To find the pressure at which the lattice parameter b of PtWSe4 (P2/m) comes to 3.621 Å, give or take 0.001 Å, I did a series of rVV10 runs in VASP. The only settings available for runs are 0, 0.5, 1 and 1.5 GPa.

At 1.5 GPa the result is 3.600 Å. The result so far is too low. Since pressure usually shortens the lattice parameters, I moved to 0.5 GPa, which gives 3.615 Å. By a straight line through the two latest results the target lies at about 0.10 GPa. At 0 GPa, the closest available, I get 3.621 Å. The target of 3.621 Å is met within the tolerance, and the search stops.